Adjustment of biaxial strain in the (001) plane to reach the required minimum direct gap of Sc2GeTe2Se2 (I-4m2)

The task is to determine the biaxial strain in the (001) plane that brings the minimum direct gap of Sc2GeTe2Se2 (I-4m2) to 0.654 eV within 0.010 eV. All runs use r2SCAN in VASP. The accessible settings are limited to -1.6, -0.8, 0, +0.8 and +1.6 %.

A first calculation at 0 % returns 0.608 eV. This is below the target. One run does not show which direction to go, so a second run is made at −1.6 %. It gives 0.503 eV. The last two runs, joined by a straight line, give an estimate of about +0.70 %. The next run is at +0.8 %, the nearest setting available, and gives 0.655 eV. The target of 0.654 eV is met within tolerance, and the search stops here.